Looking through crystals of space group P-1 for the required formation energy

My aim is a crystal among 14 crystals of space group P-1 with a formation energy of −1.626 eV/atom, give or take 0.100 eV/atom. I run PET-MAD-S 1.6 calculations in UPET for one candidate after another. Earlier calculations already provide the mean nearest-neighbour distance of each candidate. I list these values here.

| candidate | mean nearest-neighbour distance (Å) |
|---|---|
| YW6P4Cl4 | 2.498 |
| Li9Al4 | 2.690 |
| Ca4Zr3HfTe12 | 2.942 |
| RbKAs2F12 | 1.886 |
| AgSnF6 | 1.993 |
| Hf2NbVN4 | 2.137 |
| AgPbF6 | 2.069 |
| AgGeF6 | 1.840 |
| AgSiF6 | 1.746 |
| AlCu | 2.445 |
| ScInN2 | 2.259 |
| AlAgPt2F12 | 1.891 |
| TaNbW2Si8 | 2.626 |
| HfNF | 2.057 |

To choose the next candidate, I relied on earlier results for crystals of space group P-1: in these, a larger mean nearest-neighbour distance mostly comes with a higher formation energy.

First I calculated YW6P4Cl4, and the formation energy is −0.455 eV/atom. Since the result is too high, I moved to HfNF, whose mean nearest-neighbour distance is smaller at 2.057 Å. The result is −2.744 eV/atom. From a linear estimate over the last two runs, the mean nearest-neighbour distance should be about 2.272 Å. The closest remaining candidate is ScInN2 at 2.259 Å, which gives −1.063 eV/atom. A straight line through the last two results puts the target at a mean nearest-neighbour distance of about 2.191 Å. Of the remaining candidates, Hf2NbVN4 comes nearest (2.137 Å), and it gives −1.574 eV/atom. With this result, I have found the crystal I was looking for, after four runs.